Finding the strain along [001] under uniaxial stress at which Th2CeO6 (Immm) reaches a given density

The question is at which strain along [001] under uniaxial stress the density of Th2CeO6 (Immm) reaches 9.090 g/cm³, within 0.005 g/cm³. I answered it with r2SCAN calculations in the unnamed code. We can only run the calculations at -1.6, -0.8, 0, +0.8 and +1.6 %.

The first run, at −1.6 %, gives 9.118 g/cm³.
The value so far is too high. Since stretching a crystal usually lowers its density, the next run was 0 %, which gave 9.069 g/cm³.
Drawing a straight line through the last two results puts the target near −0.69 %. I ran the nearest setting, −0.8 %, and got 9.093 g/cm³.
That meets the target: at −0.8 % the value is 9.093 g/cm³, after three runs.